Using LDA in CP2K 2026.2, we go through 14 crystals of four elements one by one, looking for an elastic constant C12 of 20 GPa within 2 GPa.

The table below lists the mean nearest-neighbour distance for each candidate, taken from earlier calculations.

| candidate | structure | mean nearest-neighbour distance (Å) |
|---|---|---|
| GaIn2BiP2 | P3m1 | 2.4924 |
| ZnPbAsP | P3m1 | 2.4541 |
| B3SbAsP | P3m1 | 2.0197 |
| Al4TeSe2S | R3m | 2.4548 |
| Cs2AlInCl6 | Fm-3m | 2.6447 |
| La2SnPbO6 | R-3 | 2.1538 |
| GaIn2SbP2 | P3m1 | 2.4800 |
| GeSnTeSe | R3m | 2.8233 |
| Al3BP2N2 | P-4m2 | 1.9386 |
| GeBi2Te2Se2 | R-3m | 2.8887 |
| LaSc2S4I | P4/mmm | 2.5620 |
| ZrTiSe2S2 | P-3m1 | 2.5239 |
| Mg2HgSeS2 | P3m1 | 2.4833 |
| LaYGeI2 | R3m | 3.0212 |

Among crystals of four elements, a larger mean nearest-neighbour distance has mostly gone with a lower elastic constant C12 in earlier results. We use that to guide the choice.

The search begins with GeBi2Te2Se2. Its elastic constant C12 is 32 GPa.

The value lies above the target, and LaYGeI2, whose mean nearest-neighbour distance of 3.0212 Å is larger, is tried next. The result is 20 GPa.

With that, the crystal we were after is found, after two runs.